The question here is at which strain along [1-100] under uniaxial stress the density of BiSbS3 (R3m) reaches 5.748 g/cm³, within 0.004 g/cm³, and we answer it with MACE-MPA-0+D3(BJ) calculations in MACE 0.3.16. The settings open to us are -3, -1.5, 0, +1.5 and +3 %, and no runs are possible in between.

A first run at 0 % comes out at 5.724 g/cm³.
Our current value is too low. Physics points the way here: stretching a crystal usually lowers its density. Following that, we moved to -1.5 % and obtained 5.747 g/cm³.
This meets the tolerance, and the search is finished.